Matching a prescribed effective hole mass within a set of crystals that contain selenium

Calculations with PBE in CP2K 2026.2 are used, one candidate at a time, to find which of 11 crystals that contain selenium has an effective hole mass of 0.37 mₑ to within 0.01 mₑ. For each candidate, the band gap is already known from earlier calculations and is given in the following table.

| candidate | structure | band gap (eV) |
|---|---|---|
| Zn5SnSe3S3 | P3m1 | 0.52 |
| MgZn3SeS3 | R3m | 1.49 |
| MgCd2SnSe4 | Pmm2 | 0.98 |
| ZrHfSe4 | I4_1/a | 0.61 |
| Sr4TeSe3 | Pm-3m | 2.40 |
| SrTiSeO2 | Pmm2 | 1.21 |
| Zn7Se3S4 | R3m | 1.27 |
| Cd4Te3Se | P3m1 | 0.30 |
| Pb6SeS5 | C2/m | 0.41 |
| LuYSe2F2 | R-3m | 1.80 |
| CdPb4Te2Se3 | Cm | 0.53 |

For crystals that contain selenium, earlier results indicate that a larger band gap usually comes with a larger effective hole mass. The search uses this as a guide.

With SrTiSeO2 as the first candidate, the result is 0.34 mₑ. To bring the value up, the next candidate is Zn7Se3S4, whose band gap is larger at 1.27 eV. The result is 0.37 mₑ. Here the tolerance is met, and this crystal is the one that was looked for.